We search 13 crystals of space group Pmmm for one with a Young's modulus of 144.2 GPa to within 8.0 GPa, computing each candidate in turn with PET-OMat-S in UPET 0.3.1.

For each candidate, the mean nearest-neighbour distance is known from earlier calculations and is listed below.

\begin{tabular}{lr}
\hline
candidate & mean nearest-neighbour distance (Å) \\
\hline
MnFe2Ni5Pd4 & 2.57 \\
Co2NiPt & 2.46 \\
LiLaCdAs2 & 2.82 \\
Na2In3Sn2Pb & 3.34 \\
Y3Sc4InN8 & 2.34 \\
Co2CuPt & 2.48 \\
Mn2AlGa & 2.63 \\
TiTaSiGe & 2.60 \\
RbLaSi4 & 2.71 \\
Fe3Co3Ni2 & 2.48 \\
Al2Ni3Pt3 & 2.58 \\
GaNi2Cu2Ag3 & 2.61 \\
HfTaGa4 & 2.65 \\
\hline
\end{tabular}

Earlier results for crystals of space group Pmmm show that a larger mean nearest-neighbour distance mostly goes with a lower Young's modulus, which guides the choice of candidates. We start with RbLaSi4, which gives 52.1 GPa. Too low: the next candidate needs a smaller mean nearest-neighbour distance. Co2NiPt, at 2.46 Å, yields 241.5 GPa. A linear estimate from the last two results places the target near a mean nearest-neighbour distance of 2.59 Å. The closest remaining candidate, Al2Ni3Pt3 at 2.58 Å, yields 213.1 GPa. Too high: the next candidate needs a larger mean nearest-neighbour distance. HfTaGa4, at 2.65 Å, yields 138.2 GPa. No further candidates need to be examined, since this crystal meets the tolerance.